Which of 12 crystals of four elements has an effective hole mass of 0.19 mₑ, within 0.01 mₑ? We calculated the effective hole mass with vdW-DF-cx in SIESTA 5.4.2, one candidate at a time.

For each candidate, the minimum direct gap is already available from earlier calculations and is given in the table below.

```
candidate	structure	minimum direct gap (eV)
Cd4P6ICl	C2	1.5
LiNbSe2O7	Cmcm	2.4
Mg2Cd3Hg3Se8	P222	0.5
Zn4TeSe2S	Pmm2	1.2
ScGe2SbTe5	P3m1	0.4
ZnCdSeS	R3m	1.2
Y2ScAlN4	Cmmm	0.4
ZnHgSeS	R3m	0.3
LaYAl2Se6	R32	0.7
AlBAsN	P-6m2	0.7
MgIn2GeN4	I-4	0.8
Ga3InSe3S	P3m1	0.6
```

Earlier results for crystals of four elements show that those with a larger minimum direct gap mostly have a larger effective hole mass. This trend was used to guide the choice among the candidates.

The first candidate, ZnHgSeS, gives an effective hole mass of 0.10 mₑ.

Since the result is too low, Mg2Cd3Hg3Se8, whose minimum direct gap is larger at 0.5 eV, was calculated next, giving 0.16 mₑ.

A straight line through the two most recent results meets the target at a minimum direct gap near 0.6 eV. The nearest remaining candidate, Ga3InSe3S with 0.6 eV, gives 0.19 mₑ.

With the tolerance met, this crystal is identified as the one sought.